The workflow varies the biaxial strain in the (100) plane for FeNi (C2/m). It stops when the calculated density is within 0.02 g/cm³ of 8.55 g/cm³. All runs use PBE in VASP 6.6.1. Calculations are restricted to the settings -1.5, -0.75, 0, +0.75 and +1.5 %.

The search starts at 0 %. The result is 8.38 g/cm³. The current value is too low. It is known that stretching a crystal usually lowers its density. The search therefore moves to -1.5 %, which gives 8.55 g/cm³. This meets the tolerance. The workflow ends the search.